Among 13 crystals that contain aluminium, one with a minimum direct gap of 2.452 eV, within 0.050 eV, was sought. Each candidate was calculated in turn with LAK in VASP 6.6.1. Earlier calculations had already given the mean nearest-neighbour distance for every candidate, as shown in the following table.

```
candidate             mean nearest-neighbour distance (Å)
La2YAlO6 (Fm-3m)                                     2.11
AlAgSeS (I2_12_12_1)                                 2.40
Ga3AlN4 (P3m1)                                       1.94
YAlN2 (P3m1)                                         1.99
Al2InP3 (P3m1)                                       2.40
ScAl2Ga3N6 (P31m)                                    1.94
LaAl2BiO6 (P4/mmm)                                   2.05
Sc3AlN4 (P-43m)                                      2.01
Al2GaInO6 (R3)                                       1.93
AlAs (zinc blende)                                   2.48
Al3Ga2InP6 (P31m)                                    2.40
Al6P5N (P31m)                                        2.18
AlIn4Sb5 (R3m)                                       2.84
```

Earlier results for crystals that contain aluminium showed that those with a larger mean nearest-neighbour distance mostly had a smaller minimum direct gap. This guided the choice of candidates.

1. First, Sc3AlN4 was calculated, giving 2.998 eV.
2. The value exceeded the target, so the search moved to a larger mean nearest-neighbour distance, taking Al6P5N (2.18 Å). It gave 2.545 eV.
3. This was too high, so a crystal with a larger mean nearest-neighbour distance came next: AlAgSeS, with a mean nearest-neighbour distance of 2.40 Å. It gave 2.477 eV.

This was the crystal that had been looked for, and the search ended after three runs.